We search 15 crystals of space group P-6m2 for a minimum direct gap of 1.668 eV within 0.100 eV, computing one candidate at a time with PBEsol in the unnamed plane-wave code.

Previous calculations supply the formation energy of all candidates, listed below.

```json
[
  {"candidate": "NaBiS2", "formation energy (eV/atom)": -0.446},
  {"candidate": "BaLa3As3S", "formation energy (eV/atom)": -1.387},
  {"candidate": "GaAlN2", "formation energy (eV/atom)": -0.832},
  {"candidate": "HfGeO4", "formation energy (eV/atom)": -2.420},
  {"candidate": "Na2LiCuTe2", "formation energy (eV/atom)": -0.680},
  {"candidate": "YSc2AlO6", "formation energy (eV/atom)": -3.277},
  {"candidate": "AuBiS2", "formation energy (eV/atom)": -0.149},
  {"candidate": "Y2BeAs2Te", "formation energy (eV/atom)": -0.802},
  {"candidate": "ScAlBi2O6", "formation energy (eV/atom)": -2.154},
  {"candidate": "Sc2AgAuO4", "formation energy (eV/atom)": -2.293},
  {"candidate": "ScAlN2", "formation energy (eV/atom)": -1.506},
  {"candidate": "Na2LiCuSe2", "formation energy (eV/atom)": -0.842},
  {"candidate": "Y2ScAlO6", "formation energy (eV/atom)": -3.462},
  {"candidate": "Na3I2Br", "formation energy (eV/atom)": -1.467},
  {"candidate": "Na2LiCuS2", "formation energy (eV/atom)": -0.918}
]
```

Among crystals of space group P-6m2, those with a higher formation energy mostly have a smaller minimum direct gap in earlier results, and this guides our choice.

You start with AuBiS2, which gives 1.443 eV. The result lies below the target. You move to a lower formation energy and pick NaBiS2 (-0.446 eV/atom), which yields 1.719 eV. That matches the target of 1.668 eV, and the search ends after two runs.